To identify which of 12 crystals that contain titanium reaches a formation energy of -0.89 eV/atom within 0.09 eV/atom, the formation energy is calculated candidate by candidate with PBEsol as implemented in VASP 6.6.1.

Values of the mean nearest-neighbour distance are available from earlier calculations for all candidates and are collected in the table below.

| candidate | structure | mean nearest-neighbour distance (Å) |
|---|---|---|
| TiSeO4 | Cmmm | 1.9739 |
| TiAgPdSi | F-43m | 2.6814 |
| LiTi2Te4 | spinel | 2.6382 |
| TiNbW2O8 | P2/m | 1.9744 |
| HfTi2C3 | P-3m1 | 2.1904 |
| TiV3O8 | Pmmm | 1.9135 |
| TiAl3Ni3Mo | R3m | 2.4621 |
| TiZn2Ni | P4/mmm | 2.5253 |
| TiTaCo9W | P3m1 | 2.4929 |
| TiInAg2 | Heusler | 2.8331 |
| Ti4VN5 | R-3m | 2.0845 |
| Ca2TiBiO6 | Fm-3m | 2.1374 |

In earlier results for crystals that contain titanium, crystals with a larger mean nearest-neighbour distance were mostly found to have a higher formation energy, and this was taken into account in choosing the next candidate.

1. The first candidate is Ti4VN5, for which a formation energy of -1.80 eV/atom is obtained.
2. This result is too low, so a crystal with a larger mean nearest-neighbour distance is taken next: TiTaCo9W, with a mean nearest-neighbour distance of 2.4929 Å. It gives -0.24 eV/atom.
3. The result lies above the target. Accordingly, HfTi2C3, whose mean nearest-neighbour distance of 2.1904 Å is smaller, is calculated next and gives -0.92 eV/atom.

This crystal meets the target within the tolerance and is thus the one being looked for.